Finding the right strain along [001] under uniaxial stress for a chosen mean nearest-neighbour distance in TaNb3As2P2 (Pmm2)

At which strain along [001] under uniaxial stress does the mean nearest-neighbour distance of TaNb3As2P2 (Pmm2) reach 2.5617 Å, within 0.0006 Å? Calculations with r2SCAN in VASP 6.6.1 can answer this. Runs were possible at a fixed set of settings only. These were -1.2, 0, +1.2 and +2.4 %.

A first calculation at 0 % gives 2.5581 Å.

It is known that stretching a crystal usually moves its atoms apart. With the value too low, the search turns to +2.4 %. The result there is 2.5661 Å.

A straight line through the last two runs hits the target at about +1.1 %. The nearest available setting is +1.2 %. It gives 2.5620 Å.

This is close enough to the target of 2.5617 Å. The search stops after three runs.